The aim is to find the thickness of a film with (11-20) faces at which the band gap of MgCd3Te2S2 (R3m) reaches 1.26 eV, to within 0.05 eV. The band gap is calculated with PBEsol in Quantum ESPRESSO. Calculations are available only at the following settings: 4.3, 6.5, 8.7 and 10.8 Å.

A first calculation at 6.5 Å gives 1.68 eV. This is too high, and one run does not show which way to move, so a second run is made at 4.3 Å. It gives 2.22 eV. That moved away from the target, so the search turns to 8.7 Å, on the opposite side, which gives 1.53 eV. The step was in the right direction but fell short. A run further on, at 10.8 Å, yields 1.28 eV. This value is acceptable, being within the tolerance, and the search concludes with four runs in all.